### Which of the crystals that contain zinc reaches a given band gap

Among 10 crystals that contain zinc, the search looks for one with a band gap of 0.868 eV (within 0.060 eV). Each candidate is calculated separately with revPBE in FLEUR MaX-R8.1. The geometries were not relaxed with the method used for the values here, but with PBEsol.

The search uses the mean atomic mass of each candidate, already known and given in this table.

| candidate | mean atomic mass (u) |
|---|---|
| CaZn2As2 (P-3m1) | 64.14 |
| ErZn (CsCl type) | 116.32 |
| ZnSnTe2 (P-4m2) | 109.82 |
| CaZn2P2 (P-3m1) | 46.56 |
| Sr2ZnTeO6 (Fm-3m) | 46.42 |
| ZnGa2O4 (spinel) | 38.40 |
| ZnAu (CsCl type) | 131.18 |
| CaZn2N2 (P-3m1) | 39.77 |
| LaZn (CsCl type) | 102.14 |
| NaZnP (P4/nmm) | 39.78 |

Among crystals that contain zinc, earlier results suggest that the band gap mostly falls as the mean atomic mass rises. The search uses this to choose the next candidate.

First, LaZn is calculated. Its band gap is 0.000 eV. That is below the target. The next candidate therefore has a lower mean atomic mass: CaZn2As2, at 64.14 u, which gives 0.576 eV. Drawing a straight line through the last two points gives a mean atomic mass of roughly 44.88 u for the target, and the nearest remaining candidate, Sr2ZnTeO6 (46.42 u), yields 1.547 eV. The last result is too high, so a crystal with a higher mean atomic mass is next: CaZn2P2, whose mean atomic mass is 46.56 u. It gives 0.867 eV. The search stops here, since this crystal is the one that was looked for.